# Finding the strain along [010] under uniaxial stress that gives NbMoAs4 (Cm) a target volume per atom

At which strain along [010] under uniaxial stress does the volume per atom of NbMoAs4 (Cm) reach 17.690 Å³, within 0.020 Å³? We answer this with PBEsol calculations in SIESTA. Only -1.2, 0, +1.2 and +2.4 % can be chosen as settings for a run.

We begin with 0 %, which gives 17.483 Å³. The value so far is too low. Since stretching a crystal usually gives it more volume, the next run uses +1.2 %, which gives 17.587 Å³.

Fitting a straight line through the last two results gives about +2.4 %. The next run is at +2.4 %, as close as we can get, and it gives 17.690 Å³. That is within the tolerance, and the search ends here.